Candidate search for a given ionisation energy among films with (11-20) faces

Which of 13 films with (11-20) faces has an ionisation energy of 4.79 eV, within 0.07 eV? The ionisation energy is calculated with PBE in VASP 6.6.1 for one candidate at a time.

Band gap from earlier calculations, by candidate:

```
candidate           crystal structure   film  band gap (eV)
Al2Ga2PN3(11-20)                 P3m1  8.3 Å           0.79
YAl3N4(11-20)                    P3m1  4.9 Å           1.56
GeSnTeSe(11-20)                   R3m  4.2 Å           1.00
SrCuP(11-20)                 P6_3/mmc  4.1 Å           0.90
InBPN(11-20)                     P3m1  5.1 Å           0.37
Zn5Te2Se2S(11-20)                 R3m  6.2 Å           1.83
AlIn4Sb3As2(11-20)                R3m  9.0 Å           0.77
Si6SnC(11-20)                     R3m  3.8 Å           0.18
Mg2SeS(11-20)                     R3m  8.3 Å           2.91
Al2Ga3As4P(11-20)                 R3m  4.0 Å           1.79
Al2Ga2InSb5(11-20)                R3m  8.9 Å           0.75
AlGaB2N4(11-20)                  P3m1  5.8 Å           2.02
Cd2SeS(11-20)                    P3m1  8.6 Å           1.68
```

Among films with (11-20) faces, a larger band gap mostly goes with a higher ionisation energy, according to earlier results. The search uses this.

The search begins with SrCuP(11-20), which gives 3.36 eV. Below target. AlGaB2N4(11-20), whose band gap is larger at 2.02 eV, gives 5.08 eV. By a linear estimate from the last two results, the target lies at about 1.83 eV in band gap. Next is Zn5Te2Se2S(11-20) (1.83 eV): 5.54 eV. Against the rule of thumb, Zn5Te2Se2S(11-20) lies further from the target. So band gap does not decide alone. The search goes on. A candidate with a smaller band gap should bring the value down. The next one is GeSnTeSe(11-20), whose band gap is 1.00 eV, and it gives 4.86 eV. With a target of 4.79 eV, this crystal meets the criterion, and no further crystals are needed.